# Search over pressure for a target lattice parameter c in FeCo2NiB4 (Pm)

The aim is to find the pressure at which the lattice parameter c of FeCo2NiB4 (Pm) reaches 5.2253 Å, within 0.0060 Å. This is determined by calculations with PET-OMat-S in UPET 0.3.1. Only the settings 0, 4, 8 and 16 GPa can be used for the runs.

The search was started at 0 GPa, where a value of 5.2854 Å was obtained. As the result is too high and pressure usually shortens the lattice parameters, the search was moved accordingly. With 8 GPa, 5.2222 Å was obtained.

The required value of 5.2253 Å is reproduced within the tolerance. No further settings were tried. If exactly 5.2253 Å is required, interpolation between the runs gives a setting of about 7.61 GPa.